### Finding the pressure that brings Mo (bcc) to a chosen volume per atom

We look for the pressure that brings the volume per atom of Mo (bcc) to 14.14 Å³, within 0.10 Å³, using PBE calculations in the unnamed code. Each candidate setting must come from this list: -2, -1, 0, 1.8, 4.2, 9, 18, 30, 45 and 60 GPa.

The search opens at 0 GPa with a result of 15.79 Å³.

So far the result is too high, and physics points the way: pressure lowers the volume per atom. The search therefore tries 9 GPa and obtains 15.28 Å³.

Fitting a straight line to the last two runs, we expect the target at about 29.1 GPa. The run at 30 GPa, the nearest setting, returns 14.36 Å³.

Still short of the target, we push on to 45 GPa, which returns 13.85 Å³.

Between 30 GPa and 45 GPa, which are adjacent settings, the result passes through 14.14 Å³ somewhere, but neither setting lands close enough. 30 GPa gets nearest, at 14.36 Å³. A straight-line estimate places the crossing at about 36.5 GPa.

For reference, the table gathers all of these runs in the order they happened.

```
pressure (GPa)  volume per atom (Å³)
0                              15.79
9                              15.28
30                             14.36
45                             13.85
```